The question is at which isotropic strain the width of the top valence band of SrCl2 (fluorite) reaches 0.99 eV, within 0.01 eV. Calculations with PBE in the unnamed code answer it. The set of accessible settings is limited to -3, -2.5, -2, -1.5, -1, -0.5, 0, +0.5, +1, +1.5, +2, +2.5 and +3 %.

The search starts at 0 %. The result is 1.01 eV.

This value is too high. One run does not show which way to go. A second run is therefore made at -2 %. It gives 1.09 eV.

The last two results define a straight line. It meets the target near +0.50 %. The next run is at +0.5 %, the nearest available setting, and gives 0.99 eV.

The condition is fulfilled. No further runs are needed.